## Finding the shear strain between [010] and [100] that gives Ag3Au (Cmmm) a chosen mean nearest-neighbour distance

The question was at which shear strain between [010] and [100] the mean nearest-neighbour distance of Ag3Au (Cmmm) reached 2.80 Å, within 0.01 Å. We answered it with LDA calculations in GPAW. Runs were possible only at 0, +1.2, +2.4 and +3.6 %.

At +2.4 %, the first run gave 2.82 Å. That was too high. One run did not show which way to go, so we tried 0 %. It gave 2.84 Å. That moved away from the target. So the next run was at +3.6 %, on the other side. It gave 2.80 Å. The target was 2.80 Å, and this result fell within the tolerance. The search ended.